The aim was to identify, among 16 crystals that contain tellurium, a crystal whose mean nearest-neighbour distance equals 2.841 Å to within 0.020 Å. Calculations at the r2SCAN+rVV10 level were run with VASP for one candidate at a time. The table below gives the previously known mean atomic mass of each candidate.

```json
[
  {"candidate": "Cs2Te (antifluorite)", "mean atomic mass (u)": 131.14},
  {"candidate": "Sn2TeSeS2 (P3m1)", "mean atomic mass (u)": 84.69},
  {"candidate": "HfTeS (P3m1)", "mean atomic mass (u)": 112.72},
  {"candidate": "WMo3Te7S (Pm)", "mean atomic mass (u)": 116.41},
  {"candidate": "Sn2TeSe (Pmn2_1)", "mean atomic mass (u)": 111.00},
  {"candidate": "Bi3SbTe2Se2S2 (Cm)", "mean atomic mass (u)": 122.60},
  {"candidate": "WTeS (P3m1)", "mean atomic mass (u)": 114.50},
  {"candidate": "Bi2Te2S (R3m)", "mean atomic mass (u)": 141.04},
  {"candidate": "LiInTe2 (P3m1)", "mean atomic mass (u)": 94.24},
  {"candidate": "ReTeS (P6_3mc)", "mean atomic mass (u)": 115.29},
  {"candidate": "Cd5TeSe4 (I-4m2)", "mean atomic mass (u)": 100.55},
  {"candidate": "Bi2Te2Se (R-3m)", "mean atomic mass (u)": 150.43},
  {"candidate": "ScGe2BiTe4Se (Cm)", "mean atomic mass (u)": 109.84},
  {"candidate": "InTe (P6_3/mmc)", "mean atomic mass (u)": 121.21},
  {"candidate": "NbWTe2Se2 (P3m1)", "mean atomic mass (u)": 114.98},
  {"candidate": "Zn4TeS3 (P-43m)", "mean atomic mass (u)": 60.66}
]
```

In earlier results for crystals that contain tellurium, candidates with a higher mean atomic mass mostly showed a larger mean nearest-neighbour distance as well. The search is directed accordingly. A first calculation for Sn2TeSeS2 gave 2.683 Å. Since the last result was too low, a candidate with a higher mean atomic mass was taken. For Cd5TeSe4 (100.55 u), 2.671 Å was obtained. For Cd5TeSe4, the deviation from the target increased, in contradiction to the rule of thumb. Factors other than the mean atomic mass must contribute, and further candidates were considered. A result below the target was obtained, so HfTeS was selected, having a higher mean atomic mass of 112.72 u. The calculation gave 2.654 Å. Contrary to the rule of thumb, the result for HfTeS departed from the target. The mean atomic mass alone is thus insufficient as a guide, and the search was continued. A result below the target was obtained, so Bi3SbTe2Se2S2 was selected, having a higher mean atomic mass of 122.60 u. The calculation gave 2.848 Å. This crystal meets the tolerance and is recorded as the result of the search, which required four runs.